Problem: from 11 sheets that contain tungsten, find a crystal with an electron affinity of 3.18 eV (tolerance 0.10 eV). The electron affinity is computed with HSE06@PBE in GPAW for one candidate at a time. All calculations used structures previously relaxed with rev-vdW-DF2.

For each candidate, the table lists the band gap obtained in earlier calculations.

| candidate | form | band gap (eV) |
|---|---|---|
| WMoTe4 | 3 layers | 1.3 |
| WTeSe | 4 layers | 1.2 |
| WMoTe3Se | 2 layers | 1.4 |
| WMoBr4O4 | single layer | 2.2 |
| WCl2O2 | single layer | 3.3 |
| WTe2 | parallel, Te over Te | 1.5 |
| WMoTe2Se2 | 2 layers | 1.5 |
| WBr2O2 | single layer | 1.9 |
| WS2 | 3 layers | 1.7 |
| WSe2 | turned 180°, Se over W | 1.9 |
| WMoSe4 | single layer | 2.0 |

For sheets that contain tungsten, earlier results indicate that a larger band gap mostly goes with a larger electron affinity. The search uses this relation.

The first candidate is WMoBr4O4. Its electron affinity comes out as 5.40 eV. A candidate with a smaller band gap should bring the value down. The next one is WTeSe, whose band gap is 1.2 eV, and it gives 3.17 eV. With a result this close to 3.18 eV, this crystal is the one looked for, and the search is complete.